Which of 8 crystals of space group R3m that contain tellurium has a longitudinal speed of sound of 3.506 km/s, within 0.030 km/s? This is found by calculations with Stillinger-Weber in LAMMPS 22 Jul 2025, one candidate at a time.

Values of volume per atom from earlier calculations are available for all candidates. They are shown here.

| candidate | volume per atom (Å³) |
|---|---|
| Cd3HgTe3S | 31.472 |
| Zn2Cd3Te5 | 31.573 |
| Cd3Hg2Te3Se2 | 31.372 |
| Cd2TeS | 29.126 |
| HgCdTe2 | 33.840 |
| Cd4HgTe5 | 33.924 |
| CdHgTeSe | 30.675 |
| Zn6CdTe5Se2 | 27.384 |

Earlier results are available for crystals of space group R3m that contain tellurium. They show that those with a larger volume per atom mostly have a lower longitudinal speed of sound, and the candidates are chosen accordingly.

For Cd2TeS, taken first, a longitudinal speed of sound of 3.906 km/s is found.

The value is too high. The next candidate, Zn2Cd3Te5, has a larger volume per atom (31.573 Å³). For it, 3.580 km/s is obtained.

Too high a value is found. Next comes HgCdTe2, whose volume per atom is larger, at 33.840 Å³. The result is 3.059 km/s.

The search ends without a match. From the results so far and the search rule, the wanted crystal should have a volume per atom between 31.573 Å³ and 33.840 Å³. No untried candidate falls in this range. The closest result was obtained for Zn2Cd3Te5, at 3.580 km/s.